At which pressure does the density of Ta2NbVC3 (R3m) reach 11.552 g/cm³, within 0.040 g/cm³? This section answers the question with PBEsol calculations in VASP 6.6.1. You may choose only among 0, 5, 10 and 15 GPa, since no other settings can be run.

The search begins with a run at 0 GPa, which gives 11.094 g/cm³.

We know that pressure raises the density. With the current value too low, this points to 5 GPa as the next setting, which gives 11.293 g/cm³.

A linear estimate from the last two runs puts the target near 11.5 GPa. The nearest setting we can use is 10 GPa. It gives 11.481 g/cm³.

The value moved toward the target, though not far enough. So we continue to 15 GPa, which gives 11.660 g/cm³.

No available setting meets the tolerance. The neighbouring settings 10 GPa and 15 GPa give results on either side of 11.552 g/cm³, and of these 10 GPa comes closest with 11.481 g/cm³. Interpolating linearly between them, the target would be reached at about 12.0 GPa.

All runs described so far are summarised below, in the order in which they were performed.

```
pressure (GPa)  density (g/cm³)
0                        11.094
5                        11.293
10                       11.481
15                       11.660
```